**Finding the strain along [1-100] under uniaxial stress that gives Si (P6_3/mmc) a chosen volume per atom**

This part searches for a value of the strain along [1-100] under uniaxial stress that brings the volume per atom of Si (P6_3/mmc) to 19.943 Å³. Results within 0.010 Å³ count as a match. The method is modified Tersoff, and the program is LAMMPS. The calculations can only be done at -1, -0.5, 0, +0.5 and +1 %.

The first calculation is at 0 %. The result is 20.052 Å³.

So far the result is too high. Since stretching a crystal usually gives it more volume, the next setting should be −0.5 %. The run with −0.5 % gives 19.995 Å³.

A straight line through the last two runs reaches the target at about −0.96 %. The nearest available setting is −1 %. It gives 19.939 Å³.

The result matches 19.943 Å³ within the tolerance. So the search stops after three runs.